Suppose we need MgZn2SnO4 (Cm) with a minimum direct gap of 2.85 eV, within 0.01 eV. Which strain along [001] under uniaxial stress achieves this? Calculations with HSE06@PBE in GPAW will tell. Structural relaxation was not part of these runs: it had been done before with rev-vdW-DF2. Calculations are available only at the following settings: 0, +1.5, +3 and +4.5 %.

A first calculation at 0 % returns 2.93 eV. Our first choice was an extreme setting, and it produced a value that is too high. Only one side of the range is left to search. Running +1.5 % gives 2.90 eV.

A straight line through the last two runs reaches the target at about +4.0 %. The nearest available setting is +4.5 %, which gives 2.85 eV. This is within the tolerance, so the search ends.

All of the runs discussed in the steps above are summarised in the table that follows, in the order they were made.

```
strain (%)	minimum direct gap (eV)
0	2.93
1.5	2.90
4.5	2.85
```